Which of 15 crystals that contain iron has a longitudinal speed of sound of 4.29 km/s, within 0.10 km/s? Longitudinal speed of sound is calculated one candidate at a time with MACE-MPA-0 in MACE 0.3.16.

From earlier calculations, the candidates have the following volumes per atom.

| candidate | volume per atom (Å³) |
|---|---|
| GaFe3N (Pm-3m) | 10.61 |
| Fe3As (Pm-3n) | 12.15 |
| FeNi4Pt3 (I4/mmm) | 13.09 |
| Ti2MnAl2FeCu2 (P-4m2) | 13.20 |
| HfCdFe2Re2 (Pm) | 15.65 |
| InFeH2O4 (Pm) | 9.57 |
| AlFeNiRu (F-43m) | 12.82 |
| Cr3FeO6 (R3) | 10.32 |
| MnFe7Ni5Ir (P4mm) | 11.67 |
| Mn2FeC6N6 (P-31m) | 13.59 |
| FeNi5PdRe (P4/mmm) | 12.19 |
| Fe12PdPt3 (I4/mmm) | 13.06 |
| Mg2FeB6 (C2/m) | 8.81 |
| MnFeCoNi5 (Pmm2) | 11.32 |
| Al3Fe2 (I4/mmm) | 12.19 |

For crystals that contain iron, earlier results link a larger volume per atom mostly to a lower longitudinal speed of sound, which guides the next choice.

Beginning with GaFe3N, the result is 5.86 km/s. To bring the result down, AlFeNiRu was tried, having a larger volume per atom of 12.82 Å³. It gives 6.10 km/s. AlFeNiRu moved away from the target, against the rule of thumb, so volume per atom is not all that counts. The search continues. To bring the result down, HfCdFe2Re2 was tried, having a larger volume per atom of 15.65 Å³. It gives 4.34 km/s. It is within tolerance, so this is the crystal sought.